The target is a volume per atom of 13.91 Å³ for Ir (fcc), to within 0.03 Å³. Runs with PET-OMAD-S in UPET at different values of the share of Ir replaced by Rh are used to locate it. We were able to run the calculations at 0, 25, 50, 75 and 100 %, and at no other settings.

The initial setting is 0 %, and it gives 14.03 Å³.

The starting setting was at one end of the range, and the value it produced is too high. This leaves only settings on one side to try. We therefore continue with 25 %, which yields 13.90 Å³.

Since this matches the target of 13.91 Å³ within the tolerance, no further runs are needed.